We determine the share of Ti replaced by Co at which the mean nearest-neighbour distance of Ti (fcc) reaches 2.7221 Å to within 0.0200 Å, using PBEsol calculations performed with VASP. In the present work, only the settings 0, 25, 50 and 100 % were accessible to calculation.

The first run, at 0 %, gives 2.8635 Å.

A result that is too high at the outermost setting leaves only one direction open. The subsequent run therefore used 25 %, for which the value was 2.7357 Å.

This falls within the tolerance, and the search is accordingly concluded.